The pressure is varied until the density of MgAlNi6C2 (P4/mmm), calculated with PBE in SIESTA, lies within 0.020 g/cm³ of 6.890 g/cm³. The choice is limited to 0, 5, 10 and 15 GPa, since runs are possible only there.

The search starts at 0 GPa, which gives 6.443 g/cm³. So far the result is too low, and pressure raises the density. The search therefore continues with 10 GPa, giving 6.765 g/cm³. A linear estimate from the last two runs puts the target near 13.9 GPa. The closest available setting is 15 GPa, which gives 6.897 g/cm³. This is within the tolerance, so the search ends after three runs.